### A search of crystals of space group Imm2 that contain nitrogen for a given effective electron mass

Which of 9 crystals of space group Imm2 that contain nitrogen reaches an effective electron mass of 0.19 mₑ, within 0.03 mₑ? Candidates are calculated one after another with PBEsol in Quantum ESPRESSO. Earlier calculations give the band gap for each candidate:

```
candidate   band gap (eV)
Al4GaP4N             0.45
AlGa2In2N5           0.86
CaSi6N8              3.11
B3PN2                0.47
Al2GaP2N             0.77
YScBN3               0.78
B3P2N                0.57
Sc2AlN3              2.30
YScInN3              1.12
```

Among crystals of space group Imm2 that contain nitrogen, a larger band gap has mostly gone with a larger effective electron mass in earlier results. The search uses this to choose candidates.

YScInN3 is calculated first and gives 0.39 mₑ. The result is above target. Next is Al2GaP2N, with a smaller band gap of 0.77 eV, giving 0.21 mₑ. Search complete: Al2GaP2N, with 0.21 mₑ, after two runs.